At which share of Si replaced by Ge does the formation energy of CoNi2Si6 (Immm) reach −0.4167 eV/atom, within 0.0100 eV/atom? We answer this with MACE-MPA-0 calculations in MACE. The available settings are 0, 33.3, 50, 83.3 and 100 %. Runs at any other setting are not possible.

The first setting is 50 %. It gives −0.2515 eV/atom. The result is too high, and one run cannot tell us which way to move. At 83.3 % we get −0.1954 eV/atom.

The last step went the wrong way. So we go to the other side, to 0 %. It gives −0.4220 eV/atom. That is within the tolerance, so the search stops here. To hit −0.4167 eV/atom exactly, the setting would be about 1.6 %, interpolated between the runs.